The task is to find the thickness of a film with (11-20) faces at which MgZnSeS (P3m1) has a mean nearest-neighbour distance of 2.370 Å, give or take 0.003 Å. We use LDA in SIESTA 5.4.2 and try one setting after another. Only 4, 8.1, 12.1 and 16.1 Å are available as settings for the runs, and any answer must be chosen from among them.

We begin with a first run at 8.1 Å, which gives 2.360 Å.
So far the result is too low. With only one point we do not know which way the setting should move, so a second run at 4 Å follows, giving 2.325 Å.
The last step went the wrong way, so the next run is at 16.1 Å, on the other side. It gives 2.380 Å.
Because the target is somewhere between the values at 8.1 Å and 16.1 Å, the next step is 12.1 Å, which yields 2.371 Å.
The run at 12.1 Å gives 2.371 Å, which meets the target, and the search ends here after four runs.